Task: find the strain along [0001] under uniaxial stress at which the transverse strain of HfTi2V2N5 (R-3m) reaches −0.48 %, within 0.05 %. Calculations use PBEsol in VASP 6.6.1. The run grid is fixed at -1.6, -0.8, +0.8 and +1.6 %. Points between these settings cannot be run.

First run, at −0.8 %: 0.26 %. It is known that a crystal that is stretched in one direction usually shrinks across it. The value is too high, so +1.6 % is the next setting. It gives −0.50 %. −0.50 % at +1.6 % is close enough to −0.48 %. The search ends after two runs.